To find which of 13 crystals of space group R-3m has a band gap of 2.966 eV within 0.100 eV, I calculated the band gap for one candidate at a time with PBE in FLEUR MaX-R8.1. Before these calculations, the structures had been relaxed with a different method, r2SCAN. For each candidate the mean atomic mass is already available:

```
candidate    mean atomic mass (u)
LaCuO2                       58.6
CuPt                        129.3
LiAuCl2                      68.7
HfTiC2                       62.6
GeSn                         95.7
NbMo3                        95.2
LiAgCl2                      46.4
LiCuCl2                      35.3
In2TeO                       93.3
NaAsSe2                      64.0
Rh3Ge2Se2                    87.4
NaSbF4                       36.8
La4HfTi3O14                  50.1
```

A rule of thumb from earlier work on crystals of space group R-3m: where the mean atomic mass is higher, the band gap is mostly smaller. This guides the choice here.

The calculation for NaSbF4, the first candidate, gives 3.735 eV.

We are above the target, so I chose La4HfTi3O14, which has a higher mean atomic mass (50.1 u). The calculation gives 3.003 eV.

So this crystal is the one, found after two runs.